The aim is to determine at which share of Ga replaced by Al the lattice parameter c of Ga5InN6 (Cm) reaches 5.24 Å, within 0.01 Å. This is addressed with calculations at the PBEsol level in the unnamed plane-wave code. Calculations are available only at 0, 20, 60, 80 and 100 %.

The first run, at 60 %, gives 5.19 Å.

Since the result falls short of the target and the direction of the dependence is not yet known, a further run follows at 100 %. The result there is 5.12 Å.

The last two results, joined by a straight line, point to about 31 %. The nearest available setting is used, at 20 %, and gives 5.24 Å.

This satisfies the tolerance. The search therefore ends, having required three runs in total.

For reference, all runs are collected in the table below in chronological order.

```
share replaced (%),c (Å)
60,5.19
100,5.12
20,5.24
```